Goal: find the pressure at which TaSbO5 (I4mm) has a band gap of 1.240 eV (±0.020 eV). All runs used PBE in CP2K 2026.2. Runs are only available at 0, 2.5, 5 and 7.5 GPa.

I started at 2.5 GPa and got 1.434 eV. Too high, but one run can't show which way to move. A second run at 0 GPa: 1.254 eV. That meets the target of 1.240 eV within the tolerance, so no further runs are needed.